# Selecting crystals that contain zinc by minimum direct gap

The search looks among 13 crystals that contain zinc for one with a minimum direct gap of 2.75 eV ± 0.20 eV. Candidates are calculated one by one with HSE06@PBE in GPAW 26.7.0. Before the property calculations, each structure was relaxed with PBEsol. Known values of mean atomic mass for all candidates:

```
candidate  structure  mean atomic mass (u)
ZnSnO2        P2_1/m                    54
Zn3CdSeS3         Pm                    60
Zn3TeSeS        Imm2                    72
ZrZnO3           R3c                    41
ZnBeS2          P3m1                    35
Cs2ZnS2O6       R-3m                    45
KZnP           P-6m2                    45
Ba2ZnSb2        Ibam                   117
MgZnSe2          R3m                    62
ZnCdSeS         Pmm2                    72
ZnCdSe2        P-4m2                    84
CaZnTeSe        P3m1                    78
Mg2Zn2OF6       Pmmn                    28
```

Among crystals that contain zinc, a higher mean atomic mass has mostly gone with a smaller minimum direct gap in earlier results, and the search uses this as a guide.

1. For ZnCdSeS, the first candidate, the minimum direct gap comes out at 1.94 eV.
2. The result falls short of the target. Moving to a lower mean atomic mass, we take MgZnSe2 (62 u), which gives 2.64 eV.

This is the crystal the search was looking for.